We wish to identify which of 13 crystals that contain yttrium comes within 0.100 eV/atom of a formation energy of -0.735 eV/atom. Each candidate is calculated separately in the unnamed plane-wave code with PBE.

Before we begin, it is helpful to see the volume per atom of each candidate. The values in the table come from earlier calculations.

| candidate | structure | volume per atom (Å³) |
|---|---|---|
| YScSi2O7 | C2 | 12.5 |
| Y2AlN3 | C2/m | 13.2 |
| YTiO3 | cubic perovskite | 11.7 |
| YGaIn2Sb4 | Pmm2 | 27.9 |
| LaY4N5 | R-3m | 15.5 |
| YOs4Sb12 | Im-3 | 24.6 |
| Y2Sc3GaN6 | R3 | 14.6 |
| YAuGe | P6_3mc | 21.2 |
| YScAlBiO6 | R3 | 12.7 |
| YSc3Cu4 | Im-3m | 18.3 |
| Y2Si3N4O3 | P-42_1m | 12.0 |
| YSc2Al2GaN6 | C2 | 10.9 |
| YAlO3 | cubic perovskite | 10.2 |

Within crystals that contain yttrium, earlier results show that the formation energy is mostly higher when the volume per atom is larger. This observation guides the choice that follows.

To begin with, we calculate YTiO3 and find a formation energy of -2.953 eV/atom. We are below the target, so we look for a larger volume per atom. The choice falls on YOs4Sb12, with 24.6 Å³, which gives -0.100 eV/atom. Assuming a straight line through the two most recent points, the target should correspond to a volume per atom of about 21.7 Å³. We therefore calculate YAuGe, whose volume per atom of 21.2 Å³ is closest, and obtain -0.856 eV/atom. In summary, the search closes without a result. The results so far and the guiding rule point to a volume per atom between 21.2 Å³ and 24.6 Å³, but no untried candidate lies in that range. Across three runs, the closest value was -0.856 eV/atom, obtained for YAuGe.